The share of Zr replaced by Hf that gives ZrC (rock salt) a chosen lattice parameter a

This entry finds the share of Zr replaced by Hf at which the lattice parameter a of ZrC (rock salt) reaches 4.685 Å, within 0.004 Å. Calculations with SevenNet-0 in SevenNet 0.13.0 supply each value. Runs are possible at 0, 25, 50, 75 and 100 % only.

Starting at 100 %, the calculation gives 4.650 Å. The opening run takes the outermost setting and falls short of the target. No setting lies further out, so the next candidate is 75 %. It gives 4.669 Å. By a linear estimate from the last two runs, the target lies at about 54 %. At the nearest setting, 50 %, the result is 4.687 Å. The value falls within the tolerance of the target, which ends the search.